**How to set the biaxial strain in the (001) plane so that Al2Ag2SeS3 (C2) reaches a chosen mean nearest-neighbour distance**

To find the biaxial strain in the (001) plane that brings the mean nearest-neighbour distance of Al2Ag2SeS3 (C2) to 2.3221 Å (within 0.0020 Å), I ran a series of PBEsol calculations with VASP. The choice is limited to -3, -1.5, 0, +1.5 and +3 %, so any answer has to be one of those.

At 0 % the result is 2.3394 Å. At this point the result is too high. The physics helps here: stretching a crystal usually moves its atoms apart. So -3 % is the sensible next step, and it returns 2.3207 Å. That meets the target within the tolerance, and the search ends here. An interpolation between the runs puts exactly 2.3221 Å near -2.78 %.